### Selecting from crystals of space group P-43m by target longitudinal speed of sound

The aim is to find, among 14 crystals of space group P-43m, one with a longitudinal speed of sound of 5.59 km/s, to within 0.30 km/s. The longitudinal speed of sound is calculated with PET-MAD-S 1.6 in UPET, one candidate at a time.

Earlier calculations give the following volume per atom for each candidate.

| candidate | volume per atom (Å³) |
|---|---|
| Rb4SnS4 | 34.058 |
| Si5Sn3 | 25.338 |
| Cd4Te3Se | 33.615 |
| In4AsP3 | 26.384 |
| Li4Zn4SbP3 | 16.829 |
| Mg4CuAu3Sn4 | 21.633 |
| K4SnS4 | 30.402 |
| MgBe7C4 | 7.550 |
| Si4GeC3 | 12.538 |
| LiZnN | 10.014 |
| Cu3AgBr4 | 24.270 |
| Ti4PdPt3Si4 | 16.747 |
| Ga3InAs4 | 24.209 |
| Cs4SnS4 | 38.370 |

Among crystals of space group P-43m, a larger volume per atom has mostly gone with a lower longitudinal speed of sound in earlier results. The choice follows this. A first calculation, for K4SnS4, gives 3.77 km/s. That is too low. The next candidate has a smaller volume per atom: Ga3InAs4 (24.209 Å³), which gives 4.49 km/s. By a linear estimate, the target corresponds to a volume per atom of about 14.747 Å³. Of the remaining candidates, Ti4PdPt3Si4 is closest at 16.747 Å³. Its result is 5.74 km/s. Close enough to 5.59 km/s, so this crystal is the one looked for.